This search goes through 12 crystals of space group P3m1 that contain oxygen to find one with an effective electron mass of 0.28 mₑ within 0.03 mₑ. The calculations use r2SCAN in the unnamed code, one crystal at a time.

Previous calculations have established the band gap of each candidate. These values are collected here.

| candidate | band gap (eV) |
|---|---|
| Zn5CdS3O3 | 0.3 |
| La2Y2Al2O9 | 2.5 |
| Mg2ZnCdO4 | 1.5 |
| CaZn5O6 | 1.3 |
| BaSr4Ta2Nb2O15 | 3.7 |
| K3NaTeSeO8 | 3.6 |
| MgZnCd2O4 | 0.6 |
| Ti2SiPbO8 | 2.2 |
| Mg3Zn2HgO6 | 0.4 |
| Ba3Sr2Ta2Nb2O15 | 3.7 |
| Zn2CdO3 | 0.4 |
| RbK2Nb3O9 | 2.8 |

The choice of candidates is guided by earlier results for crystals of space group P3m1 that contain oxygen, in which a larger band gap mostly came with a larger effective electron mass. Starting with Ba3Sr2Ta2Nb2O15, we obtain an effective electron mass of 0.84 mₑ. The result lies above the target. We therefore move to a smaller band gap and calculate Mg2ZnCdO4 (1.5 eV), which yields 0.29 mₑ. The search is complete after two runs, with this crystal as the result.